### Finding a crystal with a set change in volume per atom among indium-doped crystals

Among 11 indium-doped crystals, one with a change in volume per atom of 1.58 % is sought. The tolerance is 0.10 %. Candidates are calculated one after another with SevenNet-0 in SevenNet 0.13.0. The table shows the distance to the site's neighbours for each candidate. These values were obtained in earlier calculations.

| candidate | crystal structure | defect | mean distance to neighbours (Å) |
|---|---|---|---|
| Na6HgSb | P-6m2 | In-doped, cell of 48 atoms | 3.4714 |
| TiAl6W | C2/m | In-doped, cell of 24 atoms | 2.8801 |
| CuBC4N4 | P-43m | In-doped, cell of 40 atoms | 2.1195 |
| GeSn3O8 | P2 | In-doped, cell of 24 atoms | 2.1818 |
| AlGa2As3 | Imm2 | In-doped, cell of 30 atoms | 2.6328 |
| MgCdO2 | P-4m2 | In-doped, cell of 32 atoms | 2.1155 |
| GeS2 | I-42d | In-doped, cell of 48 atoms | 2.4921 |
| Si3GeO8 | Pmmm | In-doped, cell of 48 atoms | 2.0756 |
| CdS | wurtzite | In-doped, −0.8% biaxial strain in the (0001) plane, cell of 36 atoms | 2.5164 |
| Hf8Al3Ge | P422 | In-doped, cell of 24 atoms | 2.9076 |
| ZrN | rock salt | In-doped, cell of 32 atoms | 2.3617 |

Within indium-doped crystals, the change in volume per atom is mostly smaller where the distance to the site's neighbours is larger. This rule from earlier results directs the search.

The search starts with In-doped Na6HgSb. The result is 0.45 %.

This is below the target. The next crystal is In-doped Hf8Al3Ge, whose distance to the site's neighbours of 2.9076 Å is smaller. It gives 1.54 %.

This is within the tolerance. This crystal is the one sought.